One of 12 crystals of space group P4mm is wanted with a maximum zone-centre phonon frequency without LO shift of 793 cm⁻¹, within 20 cm⁻¹. Candidates are calculated one at a time with PBE, using the unnamed plane-wave code.

Each candidate's volume per atom has been calculated before, and those values are collected below.

| candidate | volume per atom (Å³) |
|---|---|
| Hf2Si2PCl | 17.210 |
| TaAlCu2 | 14.236 |
| Ba2TiSnO6 | 13.956 |
| CuBiO2 | 15.137 |
| La2SbClF2 | 22.615 |
| KNbO3 | 13.463 |
| Zr2Ge2TeO | 18.927 |
| AgBiO2 | 16.420 |
| Ba2SrTi3O9 | 12.993 |
| ReMoO6 | 13.757 |
| YCoO3 | 11.072 |
| Sc3Al2InN6 | 10.914 |

Past results for crystals of space group P4mm suggest that a larger volume per atom mostly comes with a lower maximum zone-centre phonon frequency without LO shift. The search leans on that tendency when picking candidates. For KNbO3, the first crystal tried, the result is 644 cm⁻¹. Being too low, the result points towards a smaller volume per atom, so YCoO3 is tried next. Its volume per atom is 11.072 Å³, and it yields 663 cm⁻¹. Since the value is below the target, the search moves to a crystal with a smaller volume per atom, namely Sc3Al2InN6 (10.914 Å³), which gives 786 cm⁻¹. The search ends with Sc3Al2InN6, which gives 786 cm⁻¹, close enough to 793 cm⁻¹, after three runs in all.